We're looking among 8 crystals that contain thallium for one with a band gap on the k-point mesh of 1.8 eV, give or take 0.1 eV. Each candidate is calculated with PBE+U in VASP, one after the other. A gap below 0.1 eV counts as zero.

Earlier calculations give us the formation energy for each candidate. They are collected here:

<table>
<tr><th>candidate</th><th>structure</th><th>formation energy (eV/atom)</th></tr>
<tr><td>Li2V6TlO12</td><td>P-3</td><td>-2.36</td></tr>
<tr><td>Mn7TlO12</td><td>Im-3</td><td>-1.83</td></tr>
<tr><td>Hf2MnTlF11</td><td>C2/m</td><td>-3.66</td></tr>
<tr><td>Mn2Tl3F7</td><td>I4/mmm</td><td>-2.50</td></tr>
<tr><td>Gd4TbTl3</td><td>I4/mcm</td><td>-0.30</td></tr>
<tr><td>Rb2TlFeF6</td><td>Fm-3m</td><td>-2.73</td></tr>
<tr><td>DyVTlO4</td><td>P4/nmm</td><td>-2.52</td></tr>
<tr><td>Eu2TlNi2</td><td>P4/mbm</td><td>-0.13</td></tr>
</table>

Earlier results for crystals that contain thallium show that those with a higher formation energy mostly have a smaller band gap on the k-point mesh. That gives us a way to choose the next candidate.

For the first run we take DyVTlO4 and get 0.4 eV. The result is below the target, so we pick a crystal with a lower formation energy, namely Hf2MnTlF11 at -3.66 eV/atom, and get 4.6 eV. The linear estimate says a formation energy of about -2.90 eV/atom. The best match left is Rb2TlFeF6, with -2.73 eV/atom, and it comes out at 3.0 eV. Think of it as an interval on the number line, from -2.73 eV/atom to -2.52 eV/atom. That's where the formation energy ought to be, given the results and the rule behind the search. Every untried candidate lies outside it. The nearest point we actually reached is Rb2TlFeF6, at 3.0 eV, so the search ends there.